**Minimum direct gap among crystals of two elements**

Among 10 crystals of two elements, one is sought whose minimum direct gap equals 1.12 eV, to within 0.20 eV. Candidates are calculated one after another with PBEsol, using Quantum ESPRESSO.

The formation energies of the candidates are known from previous calculations and are given below.

<table>
<tr><th>candidate</th><th>structure</th><th>formation energy (eV/atom)</th></tr>
<tr><td>Cs2Se3</td><td>Cmc2_1</td><td>-0.84</td></tr>
<tr><td>Na2S</td><td>antifluorite</td><td>-1.07</td></tr>
<tr><td>BN</td><td>zinc blende</td><td>-1.39</td></tr>
<tr><td>LiBr</td><td>wurtzite</td><td>-1.67</td></tr>
<tr><td>CsH</td><td>rock salt</td><td>-0.21</td></tr>
<tr><td>CaC2</td><td>I4/mmm</td><td>0.07</td></tr>
<tr><td>FeS2</td><td>Pa-3</td><td>-0.73</td></tr>
<tr><td>Y2O3</td><td>R-3c</td><td>-3.63</td></tr>
<tr><td>SbO2</td><td>Pna2_1</td><td>-1.38</td></tr>
<tr><td>SiO2</td><td>P3_221</td><td>-2.88</td></tr>
</table>

The choice of candidates rests on earlier findings for crystals of two elements, according to which their formation energies and minimum direct gaps mostly vary in opposite directions. The search begins with FeS2, for which the calculation gives 0.30 eV. As the result is too low, Na2S is chosen next, its formation energy of -1.07 eV/atom being lower. It produces 2.43 eV. A straight line through the last two results places the target at a formation energy of about -0.86 eV/atom. Among the remaining candidates, Cs2Se3 comes nearest, with -0.84 eV/atom, and gives 0.85 eV. The search ended without a match. The results obtained and the rule that guided the search indicate that the sought crystal would have a formation energy between -1.07 eV/atom and -0.84 eV/atom, yet none of the remaining candidates falls within that range. The closest result was that of Cs2Se3, at 0.85 eV.